The question in this section is which of 12 films with (100) faces has an electron affinity of 4.36 eV, to within 0.09 eV. The electron affinity was calculated one candidate at a time with PBEsol in GPAW. For each of the candidates, the band gap is known from previous calculations. These values are given below.

\begin{tabular}{lrrr}
\hline
candidate & crystal structure & film & band gap (eV) \\
\hline
SrHfO3(100) & I4/mcm & 11.4 Å & 3.97 \\
AlInP2(100) & P-4m2 & 14.0 Å & 0.87 \\
MgHg2Te2S(100) & Imm2 & 6.7 Å & 0.69 \\
Si5Sn(100) & I-4m2 & 4.0 Å, H-capped & 1.43 \\
Te8Se(100) & C2 & 7.4 Å & 0.76 \\
Al2InAs3(100) & I-4m2 & 4.1 Å & 1.58 \\
SiGe3(100) & P-4m2 & 9.9 Å, H-capped & 0.92 \\
HfO2(100) & P4\_2/nmc & 10.7 Å & 3.69 \\
Ga4InAs5(100) & I-4 & 18.2 Å & 0.81 \\
HfTiO4(100) & I-4m2 & 3.9 Å & 3.69 \\
Al2B3N5(100) & C2 & 12.5 Å & 3.50 \\
NaGeNO(100) & Pca2\_1 & 11.2 Å & 2.31 \\
\hline
\end{tabular}

The choice of candidates was guided by earlier results for films with (100) faces, in which a larger band gap is mostly accompanied by a smaller electron affinity.

1. The search started with HfO2(100), giving an electron affinity of 2.02 eV.
2. As this is too low, a crystal with a smaller band gap was needed, and MgHg2Te2S(100), at 0.69 eV, gives 4.39 eV.

The result is within the tolerance of the target, which means this is the crystal being looked for. The search took two runs.